The task: find the strain along [110] under uniaxial stress at which PbO2 (rutile) has a volume per atom of 15.04 Å³, to within 0.01 Å³. We compute with PET-OMat-S in UPET 0.3.1. The set of possible settings consists of -0.8, 0, +0.8 and +1.6 % and nothing in between.

The search begins at 0 %, which gives 14.85 Å³. The current result is too low. We use the fact that stretching a crystal usually gives it more volume and choose +0.8 % as the next setting. This run gives 14.94 Å³.

Through the last two results, a straight line hits the target near +1.69 %. At +1.6 %, the nearest setting we can use, we get 15.04 Å³. With this run the target 15.04 Å³ is met within the tolerance. The search is complete after three runs.

Below, the runs appear in the order in which we perform them.

```json
[
  {"strain (%)": 0, "volume per atom (Å³)": 14.85},
  {"strain (%)": 0.8, "volume per atom (Å³)": 14.94},
  {"strain (%)": 1.6, "volume per atom (Å³)": 15.04}
]
```